The electron affinity of HfSn3Se6S2 (single layer) should come to 5.76 eV, within 0.01 eV. I searched for the biaxial strain in its plane that does this, using PBEsol in GPAW 26.7.0. The calculations can only be done at -1.5, -0.75, 0, +0.75 and +1.5 %, so those are the values to pick from.

First I tried -1.5 %. The result was 5.70 eV. The value from the first run was too low, and that run already used an extreme setting. So the search can only go one way. 0 % comes next and gives 5.82 eV. A straight line through the two latest results hits the target near -0.75 %. The nearest setting is -0.75 %, and there the result was 5.76 eV. This lies within the tolerance of the target. The search took three runs.

The table below lists every run in order.

```
strain (%),electron affinity (eV)
-1.5,5.70
0,5.82
-0.75,5.76
```